# Screening tungsten-doped crystals by substitution energy

The question: which of 10 tungsten-doped crystals has a substitution energy of 0.5 eV, within 0.1 eV? We calculate the substitution energy with r2SCAN in VASP 6.6.1, one candidate at a time. Here is the change in volume per atom for each candidate, taken from earlier calculations.

```
candidate,crystal structure,defect,change in volume (%)
RuMo,WC type,"W-doped, cell of 36 atoms",0.1
Fe,bcc,"W-doped, cell of 32 atoms",0.0
Zr2Hf2CN3,R-3m,"W-doped, cell of 32 atoms",-1.0
Hf4CN,Cmmm,"W-doped, cell of 24 atoms",-1.8
NbCr2,cubic Laves,"W-doped, cell of 24 atoms",-0.9
TaB2,P6/mmm,"W-doped, cell of 24 atoms",-0.6
TiMoN2,P6_3/mmc,"W-doped, cell of 32 atoms",0.1
Re2MoSe4,P1,"W-doped, cell of 28 atoms",0.4
Zr4Co7Si6,Im-3m,"W-doped, cell of 34 atoms",-1.2
Zr2NbC2N,P-3m1,"W-doped, cell of 24 atoms",-0.9
```

We can use a trend from earlier results. For tungsten-doped crystals, the substitution energy is mostly lower where the change in volume per atom is larger. Starting with W-doped RuMo, we get 0.1 eV. Too low, so we move to a smaller change in volume per atom and try W-doped Fe (0.0 %), which gives 0.6 eV. That is within the tolerance, so the search is over.